Using PW91 in FLEUR, I searched for the pressure that brings the minimum direct gap of RbPbCl3 (cubic perovskite) to 1.899 eV, within 0.020 eV. All structures come from an earlier relaxation with r2SCAN, and I used them as they were. Runs can be done at 0, 0.5, 1 and 2 GPa and at no other setting.

The first run, at 0 GPa, gave 2.068 eV.

The first run, made at the limit of the available settings, produced a value that was too high. All remaining candidates therefore lay on one side of it, and of these I took 0.5 GPa, which gave 1.989 eV.

The last two runs put the target at about 1.07 GPa on a straight line. At 1 GPa, the nearest available setting, I got 1.911 eV.

Since this lies within the tolerance, no further runs were needed. The search took three runs in total.